The aim of this search is to find the biaxial strain in the (0001) plane at which the in-plane stress of CdTe (wurtzite) reaches -0.420 GPa, within 0.080 GPa. Each setting is checked by a calculation with Stillinger-Weber in LAMMPS. No runs can be made between the listed settings, which are -1, -0.5, +0.5 and +1 %.

The first run, at -1 %, gives -0.835 GPa. The latest result is too low. The next setting is taken from the side indicated by the fact that more stretching needs more tensile stress, so the search proceeds to -0.5 %, where the value is -0.412 GPa. The result is within the tolerance, so the workflow accepts it and stops the search. Interpolation between the runs gives about -0.509 % as the setting for exactly -0.420 GPa.